Dependence of the density of GeS (R3m) on the strain along [0001] under uniaxial stress and choice of a working point

At which strain along [0001] under uniaxial stress does the density of GeS (R3m) reach 4.522 g/cm³, within 0.005 g/cm³? This is answered by calculations with PBEsol in VASP. Within this protocol, a run can be made at each of -2, -1, 0, +1 and +2 %, and at no setting outside this list.

A first calculation at 0 % returns 4.497 g/cm³. The present result is too low, and stretching a crystal usually lowers its density. This points to -2 % as the next setting. There the value comes out at 4.546 g/cm³.

From the last two results a linear estimate of -1.0 % follows. The nearest available setting to this is -1 %, which gives 4.522 g/cm³. The deviation from the target is now within the tolerance. The search therefore ends after three runs.